For 12 crystals of four elements, the question is which one reaches a maximum instantaneous d-shell moment of 1.385 μB within 0.080 μB. One candidate after another is calculated with PBEsol+DMFT, using w2dynamics 1.1.5 on the bands of Quantum ESPRESSO 7.5. The crystal structures were relaxed beforehand with r2SCAN. DMFT describes the paramagnet at 600 K.

For each candidate, the maximum lasting d-shell moment is known from earlier calculations and is given here.

```
candidate	structure	max. lasting moment of a d shell (μB)
Zr2Ta2VN5	P-6m2	0.127
LiCoIrSi	F-43m	0.112
FeCoNi4Pt3	Cm	2.655
PdPt3Te3Se5	R3	0.038
Ta2Nb2CN	P3m1	0.085
CoNiPd2Si4	Pm	0.084
Ta2WMoN4	P3m1	0.062
Ni4Sn2BiSb	I4/mmm	0.064
ScInPdPt	F-43m	0.000
TiMoSiC3	P3m1	0.194
Mn4Co2SiGe	P-4m2	2.984
HfV2SiC4	P3m1	0.307
```

Guided by earlier results for crystals of four elements, in which a larger maximum lasting d-shell moment mostly came with a larger maximum instantaneous d-shell moment, the search picks its candidates accordingly. First in line is TiMoSiC3. Its calculated maximum instantaneous d-shell moment is 1.732 μB. Too high a result leads to ScInPdPt, a candidate with a smaller maximum lasting d-shell moment (0.000 μB). The calculation gives 0.697 μB. A linear estimate puts the target at a maximum lasting d-shell moment of about 0.129 μB. Of the remaining crystals, Zr2Ta2VN5 is nearest, at 0.127 μB, and it yields 1.698 μB. Because the last result is too high, PdPt3Te3Se5 is chosen next for its smaller maximum lasting d-shell moment, 0.038 μB. It yields 0.770 μB. Since the result falls short of the target, the next candidate is LiCoIrSi, with a larger maximum lasting d-shell moment of 0.112 μB. Its result is 1.347 μB. With this value inside the tolerance, the search is complete after five runs.